The aim is to find the strain along [001] under uniaxial stress at which the density of PtIrWMo (Pmm2) reaches 18.242 g/cm³, within 0.020 g/cm³. Calculations with r2SCAN in GPAW are used to answer this. Calculations are available only at -2, -1, 0, +1 and +2 %, so the question can be answered only for these settings.

At 0 %, the initial calculation yields 18.436 g/cm³. It is known that stretching a crystal usually lowers its density. With the current value too high, the search therefore continues at +2 %, where the result is 18.239 g/cm³. Since the target of 18.242 g/cm³ is met within the tolerance, the search stops here.